Search over biaxial strain in the (001) plane for a target volume per atom of CoCu6Ag (P4/mmm)

Which biaxial strain in the (001) plane gives CoCu6Ag (P4/mmm) a volume per atom of 12.35 Å³, to within 0.02 Å³? This is determined by calculations with PBE in Quantum ESPRESSO 7.5. Runs are possible at -3, -2, -1 and 0 % only.

Starting at 0 % gives 12.53 Å³. Stretching a crystal usually gives it more volume. With the value too high, −2 % is the next setting, and it yields 12.38 Å³. The last step went in the right direction but not far enough. The next run, at −3 %, goes further and gives 12.29 Å³. Between the neighbouring settings −3 % and −2 % the result passes through 12.35 Å³, yet neither is within tolerance. The nearer of the two is −2 %, giving 12.38 Å³. The linear estimate for the target is about −2.3 %.